This workflow searches 11 crystals that contain lead for a bulk modulus of 73.3 GPa, accepting results within 3.0 GPa. Each candidate is calculated in turn with PBEsol in VASP 6.6.1.

Each candidate's volume per atom has already been calculated. The values are summarised in the table below.

| candidate | structure | volume per atom (Å³) |
|---|---|---|
| Sr3PbF8 | Pm-3m | 16.2 |
| SnPb3Se4 | Cmmm | 27.9 |
| AlPb3 | Cu3Au type | 27.6 |
| Cd3Pb | Cu3Au type | 23.7 |
| PbTiO3 | cubic perovskite | 12.1 |
| Sr3PbTe4 | Pm-3m | 35.6 |
| GePb3Se4 | Pm-3m | 26.8 |
| MgHgPb2As4 | I-4 | 29.4 |
| SrPbO3 | cubic perovskite | 15.2 |
| CsPbIBrCl | Pmmm | 41.5 |
| BaPb2As2 | P-3m1 | 31.6 |

Earlier results for crystals that contain lead show that those with a larger volume per atom mostly have a lower bulk modulus, and this guides the choice of the next candidate.

The search starts with MgHgPb2As4. Its bulk modulus comes out at 47.5 GPa. As the value falls short of the target, a crystal with a smaller volume per atom is chosen next. This is Cd3Pb, at 23.7 Å³, and the result is 52.8 GPa. Since the value is too low, Sr3PbF8 is tried next because of its smaller volume per atom of 16.2 Å³. Its result is 74.5 GPa. With this result inside the tolerance, the crystal sought has been found.